The aim here is to find the biaxial strain in the (100) plane at which the volume per atom of FeNiO2 (C2/m) reaches 9.73 Å³, within 0.01 Å³. Calculations with PBE in GPAW 26.7.0 provide the answer. Runs are available at -1, 0, +1 and +2 % and at no other settings.

The search begins at +1 %, where the result is 9.66 Å³.

It is known that stretching a crystal usually gives it more volume. Since the value found so far is too low, the search shifts accordingly to +2 %, where the result is 9.73 Å³.

The result of 9.73 Å³ at +2 % lies within the tolerance, so the search stops here.